We next determine the share of Al replaced by Ga that gives Al4PN3 (Pm) a lattice parameter b of 3.29 Å, within 0.01 Å, through a series of PBEsol calculations in CP2K. Runs are available at 0, 25, 50, 75 and 100 % and at no other settings.

A first run at 100 % returns 3.35 Å.

Because the first run was already at a limit of the range and came out too high, the remaining choices all fall on one side. 50 % was next in line and produced 3.32 Å.

The linear estimate based on the last two runs is about 0 %. Running at 0 %, the nearest setting on offer, gives 3.29 Å.

The result falls within the tolerance, so this setting is the one we keep.